At which biaxial strain in the (111) plane does the density of VNiSi (half-Heusler) reach 5.279 g/cm³, within 0.010 g/cm³? Calculations with MACE-MPA-0 in MACE answer this. The available settings are limited to 0, +1.5, +3 and +4.5 %.

The first run, at 0 %, gives 5.557 g/cm³.

So far the value is too high. It is known that stretching a crystal usually lowers its density. This points to +1.5 % as the next setting. The result is 5.462 g/cm³.

A straight line through the last two runs reaches the target near +4.4 %. The nearest available setting is +4.5 %, which gives 5.274 g/cm³.

This matches the target of 5.279 g/cm³ within the tolerance. The search stops here.